## Finding a target band gap for Se (P3_221) by varying the biaxial strain in the (0001) plane

Our question is simple to state: what biaxial strain in the (0001) plane brings the band gap of Se (P3_221) to 1.063 eV, to within 0.008 eV? Calculations with r2SCAN+D3(BJ) in VASP will tell us. Runs are available at -1, -0.5, 0, +0.5 and +1 % and at no other settings.

We start at 0 % and get 1.106 eV. Since the value is too high and one run gives no direction, we probe at -1 %. This gives 1.028 eV. Drawing a straight line through the last two results, we expect the target near -0.55 %. We run at -0.5 %, the closest setting we can use, and get 1.067 eV. That result is close enough to 1.063 eV, and we can stop.